For InAs (zinc blende), we search for the biaxial strain in the (001) plane that yields a maximum zone-centre phonon frequency without LO shift of 237 cm⁻¹ within 1 cm⁻¹, running GFN1-xTB calculations in tblite. Runs are available at -2.4, -1.6, -0.8 and 0 % and at no other settings.

A first run at 0 % returns 228 cm⁻¹.

The initial run, at the extreme setting, undershoots. Since nothing lies further out, the search continues inward with -0.8 %, which returns 231 cm⁻¹.

A linear estimate places the target at about -2.40 %. Taking the nearest available setting, -2.4 %, we obtain 237 cm⁻¹.

This meets the target of 237 cm⁻¹ within the tolerance, so no further runs are needed.